## How a crystal with a target volume per atom is picked out from crystals that contain arsenic

Among 11 crystals that contain arsenic, the one with a volume per atom of 13.224 Å³ is to be found, to within 0.600 Å³. The candidates are calculated one at a time in the unnamed code with PBEsol. Each candidate has a known mean atomic mass, and these values are listed in the following table.

| candidate | mean atomic mass (u) |
|---|---|
| In4SbAsP2 (Cm) | 90 |
| BeCdSi2As4 (I-4) | 60 |
| AlGaIn4As6 (P3m1) | 84 |
| AlGa4As4P (Cm) | 64 |
| AlGa4SbAs2P2 (Cm) | 64 |
| AlGaAsP (Pm) | 51 |
| Ga3Sb2As (P3m1) | 88 |
| Al5Sb4As (R3m) | 70 |
| AlB5As2P4 (Cm) | 30 |
| In6Sb3AsP2 (Pmm2) | 99 |
| Ga6AsN5 (P31m) | 47 |

From earlier results it is known that, for crystals that contain arsenic, the volume per atom is mostly larger when the mean atomic mass is higher. This rule, which is limited to crystals that contain arsenic, is followed here.

The calculation is first made for AlGa4SbAs2P2, giving 22.695 Å³. This result is too high, so a crystal with a lower mean atomic mass is chosen next: AlB5As2P4, whose mean atomic mass is 30 u. It gives 13.546 Å³. With this crystal the target is reached, so no further candidates need to be calculated.